## Screening films with (11-20) faces by electron affinity

I look for an electron affinity of 3.7 eV, within 0.1 eV, among 11 films with (11-20) faces. Each candidate is calculated separately with PBE in GPAW. The band gap of every candidate is already known from earlier calculations. I list them here.

| candidate | crystal structure | film | band gap (eV) |
|---|---|---|---|
| Al4Bi2SbP(11-20) | P3m1 | 4.3 Å | 1.561 |
| TiSiC2(11-20) | R3m | 6.4 Å | 0.742 |
| ZnHgSeS(11-20) | R3m | 6.2 Å | 1.300 |
| BaSrF4(11-20) | R-3m | 6.5 Å | 5.182 |
| CuSi2P3(11-20) | P3m1 | 3.7 Å | 0.857 |
| AgBiAsI(11-20) | P3m1 | 8.5 Å | 0.633 |
| K3BrCl2(11-20) | P-6m2 | 8.9 Å | 4.183 |
| Al2SbAs(11-20) | R3m | 8.5 Å | 0.931 |
| AlB2AsP2(11-20) | P3m1 | 3.5 Å | 1.523 |
| CdZnS2(11-20) | P3m1 | 8.0 Å | 2.121 |
| AlInSbP(11-20) | R3m | 10.8 Å | 0.813 |

I rely on a trend seen in earlier results for films with (11-20) faces: a larger band gap usually means a smaller electron affinity.

I start with CuSi2P3(11-20). Its electron affinity comes out at 4.5 eV.

Too high. Moving to a larger band gap, the next choice is Al4Bi2SbP(11-20) (1.561 eV), which yields 3.6 eV.

That is the crystal sought. I needed two runs to find it.